Using PBEsol in VASP 6.6.1, we work through 10 crystals that contain potassium, one at a time, in search of a volume per atom of 33.7 Å³ within 0.8 Å³.

The mean atomic mass of each candidate is already known and appears in the following table.

```
candidate	mean atomic mass (u)
K2AlTlBr6 (Fm-3m)	78.90
K4HCl3 (Pm-3m)	32.97
K2PdO2 (Immm)	43.32
KScRu2O6 (P4/mmm)	38.22
K2Ge2Br3Cl3 (P-4m2)	56.95
K4AgAuSbP (Cm)	76.75
K5Ba2Sb3 (I4/mmm)	83.54
KCuO (P6_3/mmc)	39.55
KLiNb2Se6 (R32)	70.57
RbK2Nb3O9 (P3m1)	39.09
```

For crystals that contain potassium, earlier results link a higher mean atomic mass to a mostly larger volume per atom, and the search relies on this link. Our first calculation, for KCuO, gives a volume per atom of 15.4 Å³. The value falls short of the target, so we move to K4AgAuSbP, whose mean atomic mass of 76.75 u is higher. It gives 30.2 Å³. This is too low, so we turn to a crystal with a higher mean atomic mass: K5Ba2Sb3, with 83.54 u, which gives 43.2 Å³. From a linear estimate through the last two results, the target lies at a mean atomic mass of about 78.58 u. The closest remaining crystal, K2AlTlBr6 (78.90 u), gives 34.2 Å³. The value lies within the tolerance, so this is the crystal in question and no further candidates need checking.